Which of 11 crystals that contain lithium has a longitudinal speed of sound of 3.46 km/s, within 0.10 km/s? The longitudinal speed of sound is calculated for one candidate at a time with PET-OMAD-S in UPET 0.3.1. Earlier calculations give the mean nearest-neighbour distance of each candidate, as listed below.

```
candidate       structure  mean nearest-neighbour distance (Å)
Li2NbVO6               R3                               1.8411
Li2CuP           P6_3/mmc                               2.4200
LiBe2Ge2           P4/nmm                               2.3817
LiAgS                Pnma                               2.3991
Na3LiTe2            Pn-3m                               3.0709
Li3As            P6_3/mmc                               2.5322
Li4MgZn3As4         P-43m                               2.5605
LiGaSe2             I-42d                               2.4400
LiInGe       half-Heusler                               2.7241
Li3Ag          Cu3Au type                               2.8492
LiGaS2              P-3m1                               2.4943
```

The choice is guided by a trend seen in earlier results for crystals that contain lithium: those with a larger mean nearest-neighbour distance mostly show a lower longitudinal speed of sound.

Starting with LiGaSe2, the longitudinal speed of sound comes out at 3.74 km/s. Too high, so LiGaS2 is tried next, with a larger mean nearest-neighbour distance of 2.4943 Å. Its result is 5.65 km/s. The result for LiGaS2 moved away from the target, against the rule of thumb, so the mean nearest-neighbour distance is not all that counts. The search continues. To bring the value down, a crystal with a larger mean nearest-neighbour distance is chosen: Na3LiTe2, at 3.0709 Å. It gives 3.23 km/s. The result is below the target. The next candidate, Li3Ag, has a smaller mean nearest-neighbour distance of 2.8492 Å and gives 3.47 km/s. That matches the target of 3.46 km/s, and the search stops with this crystal.